Using the unnamed code with PBEsol, we search for the isotropic strain at which the volume per atom of MoP (CsCl type) equals 15.10 Å³ to within 0.09 Å³. The settings open to us are limited to 0, +1.48, +3.14 and +4.58 %, so only these can be considered.

We begin at 0 %, which gives 13.17 Å³. We know that a stretched lattice has more volume per atom. With the current value too low, this points to +1.48 % as the next setting, and the run there gives 13.76 Å³.

A linear estimate from the last two runs points to about +4.8 %. The nearest setting we can use is +4.58 %, and it gives 15.06 Å³. This is within the tolerance, so the search ends here.